## Density of Mg3Zn3Cd2O8 (P3m1) as a function of strain along [1-100] under uniaxial stress

For Mg3Zn3Cd2O8 (P3m1), we searched for the strain along [1-100] under uniaxial stress at which the density equals 4.867 g/cm³ to within 0.005 g/cm³, using PBE as implemented in GPAW. The setting can take only the values -3, -1.5, 0, +1.5 and +3 %, and no other values were available for the calculations.

At 0 %, the first calculation yields 4.844 g/cm³. Our value is too low. We know that stretching a crystal usually lowers its density, so the next setting to try is -1.5 %, and it yields 4.868 g/cm³. That result lies within the tolerance, so the search stops after two runs. By interpolation between the runs, the exact value of 4.867 g/cm³ corresponds to about -1.44 %.